**Tuning the mean nearest-neighbour distance of ZnGeN2 (Pna2_1) through the biaxial strain in the (001) plane**

The aim of this part of the work was to locate the biaxial strain in the (001) plane for which the mean nearest-neighbour distance of ZnGeN2 (Pna2_1) equals 1.9239 Å within a tolerance of 0.0010 Å. The calculations were carried out with MACE-MPA-0 in MACE 0.3.16. Since runs are possible only at 0, +1.5, +3 and +4.5 %, the answer is restricted to these values.

At +4.5 %, the initial run gives 1.9520 Å. It is known that stretching a crystal usually moves its atoms apart. As the current result was too high, this pointed to +1.5 % as the next setting, and the run there gave 1.9387 Å. The last step moved the value in the right direction but not far enough, so we continued to 0 %, which gives 1.9244 Å. This value lies within the tolerance, so the search was complete after three runs.

The runs described above are summarized in the following table in the sequence in which they were made.

```
strain (%)  mean nearest-neighbour distance (Å)
4.5                                      1.9520
1.5                                      1.9387
0                                        1.9244
```